The pressure at which Pt2Si (I4/mmm) reaches a target mean nearest-neighbour distance

For Pt2Si (I4/mmm), we search for the pressure at which the mean nearest-neighbour distance equals 2.4614 Å within 0.0010 Å. All runs use r2SCAN in the unnamed code. Runs are possible at 0, 1.5, 3 and 6 GPa, and at no other setting.

The first run, at 0 GPa, gives 2.4716 Å. We know that pressure usually brings the atoms closer together. With the current value too high, this points to 1.5 GPa, which yields 2.4661 Å. The linear estimate from the last two runs points to about 2.8 GPa. We run at 3 GPa, the closest available setting, and obtain 2.4608 Å. The search ends at 3 GPa, where the value of 2.4608 Å meets the target, after three runs.